Which of 16 crystals that contain tellurium had a transverse speed of sound of 1.343 km/s, within 0.030 km/s? To find out, we calculated the transverse speed of sound of one candidate at a time, using PET-OMat-S+D3(BJ) in UPET 0.3.1.

Before starting, we collected the mean nearest-neighbour distance of every candidate from earlier calculations, as shown in the following table.

```
candidate        structure  mean nearest-neighbour distance (Å)
Cd4TeSe2S            P-42m                               2.6205
Mg3TeSeS              P3m1                               2.5504
Mg8Te7Se              Pmm2                               2.7240
Zn2TeSe              I-42d                               2.5057
Cu2HgSiTe4            Aem2                               2.5748
MnCdTe2                 Cm                               2.7271
BaTe             rock salt                               3.4975
CdTe           zinc blende                               2.8256
HgTe           zinc blende                               2.8377
In4Cu4TeSe3S4           P1                               2.3779
Bi5As3Te6               Pm                               2.9140
Cu2HgGeTe4           I-42m                               2.5966
Hg6TeS5                 C2                               2.5812
Zn3CdTe2Se2           P3m1                               2.5478
Hg4TeS3              P-43m                               2.6141
CdCu2SiTe4            Aem2                               2.5756
```

Our choice was guided by earlier results for crystals that contain tellurium. In those, a larger mean nearest-neighbour distance had mostly come with a lower transverse speed of sound.

We began with CdTe and obtained a transverse speed of sound of 1.295 km/s. This was too low, so next we chose a crystal with a smaller mean nearest-neighbour distance: MnCdTe2, whose mean nearest-neighbour distance is 2.7271 Å. It gave 1.354 km/s. This was the crystal we had been looking for, so the search stopped here.